**Search over pressure for a target density of Ca2N (R-3m)**

This section determines the pressure for which Ca2N (R-3m) has a density of 2.32 g/cm³, with a tolerance of 0.01 g/cm³. The calculations were done with MACE at the MACE-MPA-0 level. Permitted settings for the runs: 0, 1, 2 and 3 GPa.

Run 1 at 3 GPa gives 2.41 g/cm³. Given that the present value is too high and that pressure raises the density, the appropriate next setting is 1 GPa. It gives 2.30 g/cm³.

The target lies between the results at 1 GPa and 3 GPa, so the next run is at 2 GPa, between them. It gives 2.36 g/cm³. The search ends without a match. Between the adjacent settings 1 GPa and 2 GPa the result crosses the target of 2.32 g/cm³, yet both results lie outside the tolerance. Best result: 2.30 g/cm³, at 1 GPa. Estimated setting for 2.32 g/cm³ by linear interpolation: about 1.3 GPa.